# Screening films that contain tin by surface energy

Which of 13 films that contain tin has a surface energy of 1.637 J/m², within 0.050 J/m²? We calculate the surface energy for one candidate at a time with rigid-ion Morse in LAMMPS. For each candidate, the mean nearest-neighbour distance is available from previous calculations and is listed below.

```
candidate       crystal structure    film  mean nearest-neighbour distance (Å)
Zn2SnO4(010)                 Pbam   4.9 Å                                1.918
Ba2SnO4(001)               I4/mmm  13.3 Å                                2.269
SrSnO3(001)                  Pnma   5.8 Å                                2.075
Sr2ZrSnO6(100)             P4/mbm   5.8 Å                                2.103
SnSiO4(110)              I4_1/amd   7.0 Å                                1.695
CaSnO3(11-20)                 R-3   8.3 Å                                2.049
Sc2SnO5(001)                 Cmcm  15.7 Å                                2.014
Ba2Sn3O8(110)                C2/m  17.1 Å                                2.111
Ca2SnO4(100)                 Pbam  14.3 Å                                2.120
TiSnO4(010)                  Cmmm  13.4 Å                                1.948
ZnSn2O5(001)                 Cmcm   5.2 Å                                1.936
Si2SnO6(001)                 C2/c   5.1 Å                                1.653
Mg2SnO4(010)                 Pbam   9.8 Å                                1.970
```

Among films that contain tin, a larger mean nearest-neighbour distance has mostly gone together with a lower surface energy in earlier results. This helps us decide which candidate to try.

Starting with ZnSn2O5(001), we get 2.024 J/m².

That is too high, so next comes a crystal with a larger mean nearest-neighbour distance: SrSnO3(001), whose mean nearest-neighbour distance is 2.075 Å. It gives 1.558 J/m².

The straight line through the last two results meets the target at a mean nearest-neighbour distance of about 2.051 Å, so CaSnO3(11-20), with 2.049 Å, comes next. It gives 1.679 J/m².

This is the crystal we were looking for, and the search ends here.